## The biaxial strain in the (001) plane at which ZnTl2GeSe4 (I-42m) reaches a chosen volume per atom

Using PBEsol as run in VASP 6.6.1, calculations are performed for ZnTl2GeSe4 (I-42m) at several values of the biaxial strain in the (001) plane until its volume per atom lies within 0.08 Å³ of 25.00 Å³. Only the settings -2, -1, 0, +1 and +2 % are available for the runs.

At 0 %, the first run gives a value of 25.19 Å³. Stretching a crystal usually gives it more volume, as is known from physics. With the current value too high, this fixes the side on which the next setting lies, and −2 % was therefore run. Its result was 24.41 Å³. Since the results at −2 % and 0 % bracket the target, a setting between them, −1 %, is tried next and gives 24.79 Å³. The closest result is that of 0 %, with 25.19 Å³. It belongs to one of the two neighbouring settings −1 % and 0 %, whose results enclose the target of 25.00 Å³ without either falling within the tolerance. A straight line between them reaches the target at about −0.5 %.

The table below lists all of the runs described above, in the order in which they were carried out.

<table>
<tr><th>strain (%)</th><th>volume per atom (Å³)</th></tr>
<tr><td>0</td><td>25.19</td></tr>
<tr><td>−2</td><td>24.41</td></tr>
<tr><td>−1</td><td>24.79</td></tr>
</table>